Calculations with PBEsol in GPAW are made, one candidate after another, to find which of 14 crystals of space group P2_1/m reaches a formation energy of -2.048 eV/atom within 0.090 eV/atom.

The mean atomic mass is already known for each candidate and is listed below:

| candidate | mean atomic mass (u) |
|---|---|
| NiPtSiGe | 88.6 |
| SrSO3 | 33.5 |
| Ti2NiPtSi2 | 67.6 |
| WMoSi4 | 65.4 |
| FeCo | 57.4 |
| NiRuGe2 | 76.3 |
| MgCd3S4 | 61.2 |
| CuPd2Sn | 98.8 |
| LaLuO3 | 72.4 |
| BaSeS3 | 62.5 |
| BaSeO3 | 52.9 |
| SrTeO3 | 52.6 |
| Al6Te7 | 81.2 |
| CuAu2Sn | 144.0 |

The selection is guided by a trend found earlier for crystals of space group P2_1/m: those with a higher mean atomic mass tend to have a higher formation energy.

The first candidate is WMoSi4, for which the formation energy comes out as -0.519 eV/atom. The value lies above the target. The search therefore turns to SrSO3, whose mean atomic mass of 33.5 u is lower, and obtains -2.263 eV/atom. This is too low, so a crystal with a higher mean atomic mass is taken next: SrTeO3, whose mean atomic mass is 52.6 u. It gives -2.009 eV/atom. This value agrees with the target of -2.048 eV/atom within the tolerance, so this crystal is the one sought.